I want to find which of the 9 crystals that contain silver reaches a maximum zone-centre phonon frequency without LO shift of 180 cm⁻¹, within 10 cm⁻¹. To answer this I calculate one candidate at a time with MACE-MPA-0 in MACE 0.3.16.

For each candidate I already have the mean atomic mass:

\begin{tabular}{lrr}
\hline
candidate & structure & mean atomic mass (u) \\
\hline
Al8CoNi4Ag & P2/m & 44.1 \\
InAgSO & R3m & 67.7 \\
CoCuAgSn & F-43m & 87.3 \\
AgRu3 & P4/mmm & 102.8 \\
InAg3O2 & Pmma & 78.4 \\
Cu2AgSn & Cmcm & 88.4 \\
Ag3Sn & Cu3Au type & 110.6 \\
Ga2NiAg & Amm2 & 76.5 \\
Ag3PO3 & R3c & 57.5 \\
\hline
\end{tabular}

Earlier results for crystals that contain silver show that those with a higher mean atomic mass mostly have a lower maximum zone-centre phonon frequency without LO shift. This relation guides the choice among the candidates.

For InAgSO, the first candidate, I get 308 cm⁻¹.

Above the target, so next comes InAg3O2, whose mean atomic mass is higher at 78.4 u. It gives 456 cm⁻¹.

Contrary to the rule, InAg3O2 ends up further from the target. Mean atomic mass does not decide everything, and the search goes on. Since the result is above the target, I picked a crystal with a higher mean atomic mass: AgRu3, at 102.8 u. It gives 157 cm⁻¹.

Below the target, so next comes Cu2AgSn, whose mean atomic mass is lower at 88.4 u. It gives 174 cm⁻¹.

That matches the target of 180 cm⁻¹, and the search ends after four runs.